The aim is to find the strain along [001] under uniaxial stress at which the density of B2PN (P-4m2) reaches 3.108 g/cm³, within 0.006 g/cm³. Calculations with PBE in ABINIT are used to answer this. At settings other than 0, +1.5, +3 and +4.5 %, no runs could be done.

At +1.5 %, the first calculation gives 3.127 g/cm³. Up to this point the value was too high. It is known that stretching a crystal usually lowers its density, so the search moved to +4.5 % and obtained 3.066 g/cm³.

A linear estimate based on the last two runs points to about +2.4 %. We therefore run at +3 %, the closest available setting, and obtain 3.097 g/cm³. Both +1.5 % and +3 % miss the target of 3.108 g/cm³, one from above and one from below, and no setting lies between them. The closer one is +3 %, which gave 3.097 g/cm³. Drawing a straight line between the two results gives about +2.4 % for the target.

The complete set of runs, in the order in which they were made, is shown in the table below.

```
strain (%),density (g/cm³)
1.5,3.127
4.5,3.066
3,3.097
```